Goal: a minimum optical phonon frequency of 45.5 cm⁻¹ (within 0.4 cm⁻¹) for SiGeSn2 (Pmm2), reached by changing the biaxial strain in the (001) plane. Calculations were done with LDA in the unnamed plane-wave code. Calculations could be set up at -2, -1, 0, +1 and +2 % and at no other settings.

At +1 %, the first calculation gave 51.4 cm⁻¹.

The value was above the target. Since the direction was not yet known, we tried +2 % next and got 52.9 cm⁻¹.

Drawing a straight line through the last two results put the target near −2.9 %. The closest setting we could use was −2 %. It gave 44.7 cm⁻¹.

The target was bracketed by −2 % and +1 %. We ran 0 % next, between the two, and obtained 49.3 cm⁻¹.

The results at −2 % and 0 % bracketed the target. A run at −1 %, in between, gave 46.8 cm⁻¹.

Neither −2 % nor −1 % gave a result within the tolerance, although 45.5 cm⁻¹ lay between their results and no setting exists between them. The nearer one was −2 %, at 44.7 cm⁻¹. Interpolating linearly gave roughly −1.6 % for the target.

The table below lists every run in the order it was carried out.

| strain (%) | min. optical phonon at Γ (cm⁻¹) |
|---|---|
| 1 | 51.4 |
| 2 | 52.9 |
| −2 | 44.7 |
| 0 | 49.3 |
| −1 | 46.8 |